# Target formation energy: a search through crystals that contain lanthanum

The question is which of 12 crystals that contain lanthanum has a formation energy of -1.377 eV/atom, within 0.100 eV/atom. The formation energy is calculated with SevenNet-0 in SevenNet 0.13.0, one candidate at a time. The following table gives the mean nearest-neighbour distance of the candidates. These values come from earlier calculations.

```json
[
  {"candidate": "LaYAl2O6", "structure": "I-42m", "mean nearest-neighbour distance (Å)": 2.0141},
  {"candidate": "LaPb3", "structure": "Cu3Au type", "mean nearest-neighbour distance (Å)": 3.5191},
  {"candidate": "BaLaAlO4", "structure": "I4mm", "mean nearest-neighbour distance (Å)": 2.1448},
  {"candidate": "LaNi2Si", "structure": "R-3m", "mean nearest-neighbour distance (Å)": 2.5032},
  {"candidate": "LaYTa2O8", "structure": "C2", "mean nearest-neighbour distance (Å)": 1.9883},
  {"candidate": "LaIn4Bi3O12", "structure": "Pm", "mean nearest-neighbour distance (Å)": 2.2181},
  {"candidate": "LaYGa2O6", "structure": "P4/mmm", "mean nearest-neighbour distance (Å)": 2.0947},
  {"candidate": "LaPtSi", "structure": "I4_1md", "mean nearest-neighbour distance (Å)": 2.6959},
  {"candidate": "LaFe2P2", "structure": "I4/mmm", "mean nearest-neighbour distance (Å)": 2.3920},
  {"candidate": "LaTiAl2O6", "structure": "P4/mmm", "mean nearest-neighbour distance (Å)": 1.9866},
  {"candidate": "La2PN", "structure": "P4/nmm", "mean nearest-neighbour distance (Å)": 2.5271},
  {"candidate": "KLaC2O6", "structure": "Pmn2_1", "mean nearest-neighbour distance (Å)": 1.5662}
]
```

Earlier results cover crystals that contain lanthanum. Within this group, the formation energy is mostly higher when the mean nearest-neighbour distance is larger. This trend guides the next choice.

1. Run 1: BaLaAlO4. Result: -3.081 eV/atom.
2. The value lies below the target. So the next candidate should have a larger mean nearest-neighbour distance. LaPtSi is chosen, at 2.6959 Å. Its result is -1.178 eV/atom.
3. The target should lie near a mean nearest-neighbour distance of 2.6383 Å, by a straight line through the last two results. La2PN has 2.5271 Å, the nearest value left. The calculation gives -1.389 eV/atom.

This is the crystal looked for. The search concludes.